Among 9 crystals of space group R-3m, we searched for one with a band gap of 3.186 eV, within 0.200 eV, calculating one candidate at a time with VASP at the MVS level. Prior to these calculations, all structures were relaxed with r2SCAN.

The previously known mean atomic masses of the candidates are collected in the following table.

```
candidate  mean atomic mass (u)
SrCaO2                    39.92
MgCN2                     16.08
ZnCN2                     26.35
Sr2TeSe                   95.45
Bi                       208.98
GaCuO2                    41.32
Mg2TeSe                   63.80
Ag6Au7                   155.85
Sb                       121.76
```

Earlier results for crystals of space group R-3m show that those with a higher mean atomic mass mostly have a smaller band gap. This guides the choice among the candidates.

The first candidate is MgCN2, with a calculated band gap of 4.591 eV.

The value lies above the target, and the next candidate, Mg2TeSe, has a higher mean atomic mass of 63.80 u. It yields 1.528 eV.

A linear estimate from the last two results places the target near a mean atomic mass of 37.97 u. The closest remaining candidate is SrCaO2, with 39.92 u. It gives 4.036 eV.

On a linear estimate from the two most recent results, the target corresponds to a mean atomic mass near 48.01 u. The closest remaining candidate is GaCuO2, at 41.32 u. Its result is 1.559 eV.

The search therefore concludes without finding a suitable crystal. According to the guiding rule and the values obtained so far, the mean atomic mass of the wanted crystal should lie between 39.92 u and 41.32 u, but every untried candidate lies outside this window. The nearest value, 4.036 eV, was found for SrCaO2.